### Search over biaxial strain in the (11-20) plane for a target longitudinal speed of sound of GeSiC2 (R3m)

We search for the biaxial strain in the (11-20) plane that brings the longitudinal speed of sound of GeSiC2 (R3m) to 9.559 km/s ± 0.020 km/s, using PBEsol in Quantum ESPRESSO. Calculations are available only at -3.6, -2.4, -1.2 and 0 %.

The search begins at 0 %, with a result of 9.204 km/s.

Too low a value from the first run, made at the outermost setting, leaves one side to search. Running −1.2 % next yields 9.370 km/s.

A straight line through the two latest results crosses the target at roughly −2.6 %. With −2.4 % as the nearest available setting, the run gives 9.519 km/s.

The last step helped but fell short. The run at −3.6 %, further along, gives 9.571 km/s.

That matches the target of 9.559 km/s within the tolerance, and the search stops here.

All runs described above are listed below in the order they were made.

```
strain (%)  longitudinal speed of sound (km/s)
0                                        9.204
−1.2                                     9.370
−2.4                                     9.519
−3.6                                     9.571
```